### Searching crystals of space group P-6 for a given density

A crystal is sought among 14 crystals of space group P-6 whose density lies within 0.400 g/cm³ of 7.548 g/cm³. The candidates are calculated in turn with PBEsol, run in VASP 6.6.1.

The mean atomic mass of each candidate is already known and listed below.

```
candidate    mean atomic mass (u)
Ti2Co12P7                      49
HfSn5O6                        72
Ca3Ag3SbAsP                    75
Pd3Ru3Si2Ge                    83
Pd3Pt3Si2Ge                   115
Ta3VW2C6                       86
V3Ga3As8                       69
HfTi5O6                        43
V3Ga3N8                        34
TaWMoN3                        84
Ta5VN6                         87
TaNb2V3N6                      50
SrZrZn6Ge3                     72
V3Ga3P8                        44
```

For crystals of space group P-6, earlier results indicate that a higher mean atomic mass mostly goes with a higher density. The search uses this relation.

For Ta5VN6, chosen first, the result is 13.193 g/cm³.

The value is too high. Moving to a lower mean atomic mass, we calculate TaNb2V3N6, whose mean atomic mass is 50 u, and obtain 8.099 g/cm³.

Joining the last two results by a straight line gives a mean atomic mass of about 46 u for the target. Among those left, V3Ga3P8 is closest, at 44 u, and it gives 3.690 g/cm³.

From a linear estimate, the target corresponds to a mean atomic mass of roughly 49 u. We therefore calculate Ti2Co12P7, whose mean atomic mass of 49 u is nearest to this, and obtain 7.413 g/cm³.

The search ends here after four runs: this crystal meets the target.